This section searches 13 crystals that contain carbon for an effective electron mass of 1.09 mₑ, with a tolerance of 0.04 mₑ. Each candidate is calculated in turn with PBE using CP2K. The crystal structures used in these calculations had previously been relaxed with r2SCAN. The following table reports the band gap of each candidate from earlier calculations.

| candidate | band gap (eV) |
|---|---|
| CaCd3C4O12 (P-1) | 3.1 |
| Si22SnC (P1) | 0.5 |
| Si2CO6 (C222) | 6.7 |
| HfSiC2 (P6_3mc) | 1.1 |
| Ca3CdC4O12 (P-1) | 4.2 |
| CaCdC2O6 (P2_1/c) | 3.9 |
| Si5SnC6 (Pm) | 0.9 |
| CaCO3 (R-3c) | 5.1 |
| ZrSi5C6 (P3m1) | 1.0 |
| SiCO4 (P2_1) | 6.6 |
| CdCO3 (Pnma) | 2.8 |
| HfSi5C6 (P3m1) | 1.1 |
| Cs2PtC2 (P-3m1) | 1.2 |

The choice of candidates is guided by earlier results for crystals that contain carbon, in which a larger band gap mostly coincides with a larger effective electron mass.

The first candidate is Si22SnC, with an effective electron mass of 0.28 mₑ.

Too low a value calls for a larger band gap, so Ca3CdC4O12 (4.2 eV) follows. It gives 1.12 mₑ.

This crystal fulfils the condition, which concludes the search.